### Finding the biaxial strain in the (0001) plane that gives CoRu4 (R-3m) the wanted net spin moment per atom

We look for the biaxial strain in the (0001) plane that gives CoRu4 (R-3m) a net spin moment per atom of 0.254 μB, within 0.004 μB. Each run is a PBE calculation in Quantum ESPRESSO. Pick the setting from this list: -2.4, -1.2, 0, +1.2 and +2.4 %. Other values cannot be run.

The search starts at 0 %, with a result of 0.296 μB.

The result is above the target. To find the direction, we run at +2.4 %. This gives 0.339 μB.

A straight line through the last two points crosses the target near −2.3 %. The closest setting we can run is −2.4 %. It gives 0.255 μB.

This is within the tolerance, so the search ends.